### Search for a target longitudinal speed of sound among crystals that contain lithium

Calculations with PBEsol in GPAW 26.7.0 were used to find which of 8 crystals that contain lithium has a longitudinal speed of sound of 3.180 km/s, within 0.100 km/s. We calculated one candidate at a time.

The candidates and their known mean atomic mass are listed below.

```
candidate          structure  mean atomic mass (u)
Ca2LiIn              Heusler                    50
LiMg2AlSe4             I-42m                    50
LiSrH3      cubic perovskite                    20
SrLi4Se2I2            P4/mmm                    59
Li6SbAs               P4/nmm                    30
LiAl                   Fd-3m                    17
LiCdBi          half-Heusler                   109
LiGa2CuTe4               I-4                    90
```

Earlier results for crystals that contain lithium show that those with a higher mean atomic mass mostly have a lower longitudinal speed of sound. This trend guides the choice of candidates.

The first calculation, for LiSrH3, gave 6.084 km/s.

To lower the result, the next candidate needed a higher mean atomic mass. LiGa2CuTe4, with 90 u, gave 3.532 km/s.

Drawing a straight line through the last two results gives a mean atomic mass of about 100 u for the target. We chose LiCdBi, at 109 u, and obtained 2.984 km/s.

The search ended without a match. Given the results so far and the rule that guided the search, the wanted crystal should have a mean atomic mass between 90 u and 109 u. None of the untried candidates falls within this interval. The closest result was that of LiCdBi, at 2.984 km/s.